**Screening crystals of three elements by band gap**

Which of the 11 crystals of three elements reaches a band gap of 4.7 eV, within 0.2 eV, follows from calculations with PBE0@PBE in GPAW, run for one candidate at a time. The geometries rest on a prior relaxation with r2SCAN, a different method from the one used for the values. Each candidate comes with a known mean atomic mass, given below.

| candidate | mean atomic mass (u) |
|---|---|
| MoPb2O5 (C2/m) | 73.8 |
| AlIn2N3 (I-4m2) | 49.8 |
| Nb2SnO6 (P-3m1) | 44.5 |
| Zr3GeO8 (Pmmm) | 39.5 |
| LaAlO3 (I4/mcm) | 42.8 |
| LiBiO3 (R-3c) | 52.8 |
| SiGeO4 (I-4) | 27.5 |
| Zn3HgTe4 (P3m1) | 113.4 |
| Ca2PI (R-3m) | 59.5 |
| BiPS4 (Cmcm) | 61.4 |
| MgZnO2 (C2/m) | 30.4 |

Earlier results for crystals of three elements show that those with a higher mean atomic mass mostly have a smaller band gap. This guides the choice of candidates.

1. A calculation for BiPS4, the first candidate, gives a band gap of 2.8 eV.
2. Since the value lies below the target, the search picks Zr3GeO8, whose mean atomic mass of 39.5 u is lower. It gives 3.9 eV.
3. The value is too low, so SiGeO4, with a lower mean atomic mass of 27.5 u, comes next and gives 7.6 eV.
4. Since the value lies above the target, the search picks MgZnO2, whose mean atomic mass of 30.4 u is higher. It gives 4.8 eV.

The result for MgZnO2, 4.8 eV, matches the target of 4.7 eV, and the search stops after four runs.